Here is how I looked for the pressure that brings the density of SiO2 (I4/mmm) to 2.079 g/cm³, within 0.008 g/cm³. All runs used non-SCC DFTB in DFTB+ 25.1. The setup allows runs at 0, 3, 6, 9 and 12 GPa, but not at any other setting.

The first run, at 9 GPa, gave 2.114 g/cm³. With the current value too high, and given that pressure raises the density, the sensible next step was 3 GPa. It produced 2.035 g/cm³. A straight line through the last two runs reaches the target at about 6.3 GPa. The nearest setting available is 6 GPa, which gave 2.075 g/cm³. That was close enough, so the search ended after three runs.